For GaIn3Sb2P2 (R3m), the mean nearest-neighbour distance should reach 2.5776 Å, within 0.0010 Å. The biaxial strain in the (0001) plane needed is found with PBEsol in VASP 6.6.1. The choice is limited to 0, +1.2, +2.4 and +3.6 %, since runs are possible only there.

The first result, at 0 %, is 2.5687 Å. So far the result is too low, and stretching a crystal usually moves its atoms apart. The search therefore continues with +1.2 %, giving 2.5780 Å. The result is within the tolerance, and no further run is needed. By interpolation, the value 2.5776 Å itself lies at about +1.15 %.